We now seek, among 8 crystals of space group P6_3/mmc that contain sulfur, a crystal with a density of 4.487 g/cm³, allowing 0.070 g/cm³. The density is obtained with PBEsol in the unnamed plane-wave code for one candidate after another.

For every candidate the mean atomic mass is already known, and the table below lists it.

| candidate | mean atomic mass (u) |
|---|---|
| Hf2S | 130 |
| Ti2S | 43 |
| Zr2S | 72 |
| BaNiS3 | 58 |
| BaTaS3 | 83 |
| AlAuS2 | 72 |
| GaInS3 | 56 |
| LiAlS2 | 25 |

In earlier results for crystals of space group P6_3/mmc that contain sulfur, the crystals whose mean atomic mass is higher mostly have a density that is higher. This trend guides the choice.

We begin with LiAlS2 and obtain 2.116 g/cm³. The value falls short, so we pick GaInS3, whose mean atomic mass is higher at 56 u. It yields 4.456 g/cm³. Since the result is within the tolerance, the search has found its crystal.